A minimum direct gap of 1.77 eV, within 0.05 eV, is the target. The 12 candidates are single layers, and each is calculated individually with TPSS in VASP. For each candidate, the mean nearest-neighbour distance is available from earlier calculations. The table that follows gives these values.

```
candidate,mean nearest-neighbour distance (Å)
Ge2Bi2S5,2.73
Sb2Te3,3.04
BiSbSe3,2.88
Ge2Bi2Se5,2.85
Ge2Sb2S5,2.69
GaInSe2,2.58
PbBi2Te4,3.15
SnPbO2,2.27
WSeS,2.46
MoSeS,2.46
GaInS2,2.45
BiSbTe3,3.07
```

Within single layers, earlier results show a trend. Those whose mean nearest-neighbour distance is larger mostly have a minimum direct gap that is smaller. This trend guides which candidate is taken next.

Beginning with SnPbO2, the calculated minimum direct gap is 2.64 eV. Since the result is too high, Ge2Sb2S5 is chosen next for its larger mean nearest-neighbour distance of 2.69 Å. It yields 0.75 eV. Since the result is too low, GaInS2 is chosen next for its smaller mean nearest-neighbour distance of 2.45 Å. It yields 2.13 eV. The result is above the target. The next candidate, GaInSe2, has a larger mean nearest-neighbour distance of 2.58 Å and gives 1.70 eV. A result that is too low calls for a smaller mean nearest-neighbour distance. The candidate WSeS has 2.46 Å. It yields 1.78 eV. With this result, the target of 1.77 eV is met within the tolerance. The crystal sought has thus been found.